For Ti4CoIr7 (C2/m), the density depends on the pressure. This search finds the pressure that gives a density of 14.435 g/cm³, within 0.030 g/cm³. The calculations are done with MACE-MPA-0 in MACE. The available settings are limited to 0, 2.5, 5 and 10 GPa.

A first calculation is made at 0 GPa. It returns 14.268 g/cm³. The value so far is too low. Since pressure raises the density, the next setting is taken from the side this points to. That setting is 5 GPa. It gives 14.563 g/cm³. A linear estimate from the last two runs puts the target near 2.8 GPa. The closest setting that can be used is 2.5 GPa. It gives 14.419 g/cm³. The result matches the target of 14.435 g/cm³ within the tolerance. No further runs are needed.